# Crystals of space group P4/mbm with a given density of states near the Fermi level

The search seeks, among 12 crystals of space group P4/mbm, one with a density of states near the Fermi level of 0.32 states/eV per atom to within 0.02 states/eV per atom, calculating each candidate in turn with r2SCAN in the unnamed plane-wave code. For each candidate, the volume per atom from earlier calculations is as follows.

\begin{tabular}{lr}
\hline
candidate & volume per atom (Å³) \\
\hline
La2Ni2Sn & 22.45 \\
Ca3Hg2 & 30.16 \\
Ti2RuSi2 & 14.52 \\
V3B2 & 9.77 \\
Ti2PtSi2 & 14.69 \\
LiHg2Si2 & 19.58 \\
Ta3B2 & 12.57 \\
LiY2Si2 & 21.54 \\
Hf3Ga2 & 19.11 \\
Mo3B2 & 11.36 \\
Zr2TiSi2 & 17.69 \\
Ti2WSi2 & 14.66 \\
\hline
\end{tabular}

Candidates are selected according to a trend among crystals of space group P4/mbm: earlier results show that a larger volume per atom mostly goes with a higher density of states near the Fermi level. The first calculation, of Hf3Ga2, yields 1.00 states/eV per atom. The value is too high. V3B2 is calculated next, because its volume per atom of 9.77 Å³ is smaller. The result is 0.33 states/eV per atom. This meets the target of 0.32 states/eV per atom within the tolerance, so the crystal is the one looked for.